We look for the strain along [110] under uniaxial stress at which CuPd (CsCl type) has a density of 10.689 g/cm³. A difference of 0.005 g/cm³ is allowed. The runs use r2SCAN in the unnamed code. The choice is limited to -2, -1, 0, +1 and +2 %. A run at a setting in between is not possible.

Our first calculation is at 0 %. It yields 10.666 g/cm³. With the value too low, and knowing that stretching a crystal usually lowers its density, we choose −1 %. This run gives 10.690 g/cm³.

This meets the target. The search is over after two runs. An interpolation between the runs puts exactly 10.689 g/cm³ at about −0.96 %.